We search for the strain along [100] under uniaxial stress that brings the volume per atom of TiO2 (P4_2/mnm) to 10.86 Å³, with a tolerance of 0.01 Å³. Each run uses revPBE in SIESTA 5.4.2. Only the settings -1, 0, +1 and +2 % are available for runs.

The search begins at 0 %, with a result of 10.83 Å³. The value so far is too low. Since stretching a crystal usually gives it more volume, the next run uses +1 %. It gives 10.86 Å³. The result lies within the tolerance, and the target of 10.86 Å³ is met after two runs.